This search looked for the pressure that brought the lattice parameter a of WMoSe2S2 (P-6m2) to 3.2042 Å, with a tolerance of 0.0030 Å, using SevenNet-l3i5+D3(BJ) in SevenNet. The set of settings at which runs could be made was restricted to 0, 2, 4, 6 and 8 GPa.

The search began at 0 GPa, which gave 3.2212 Å. At this point the result was too high. It is known that pressure usually shortens the lattice parameters. The search therefore moved to 2 GPa, which gave 3.2042 Å. This was within the tolerance of the target, and the search ended after two runs.